For Ge7SnTe3Se5 (Pm), the share of Te replaced by S is varied until the volume per atom equals 25.769 Å³ within 0.100 Å³. All runs use rev-vdW-DF2 in VASP 6.6.1. Runs are restricted to the settings 0, 33.3, 66.7 and 100 %.

First, 100 % is tried, giving 22.943 Å³. An extreme setting was used first and produced a result below the target. Only one side of the range is left to search. 66.7 % gave 23.906 Å³.

The last two runs, joined by a straight line, point to about 2 %. At 0 %, the nearest available, 25.770 Å³ is obtained. This is within the tolerance of the target, and the search ends.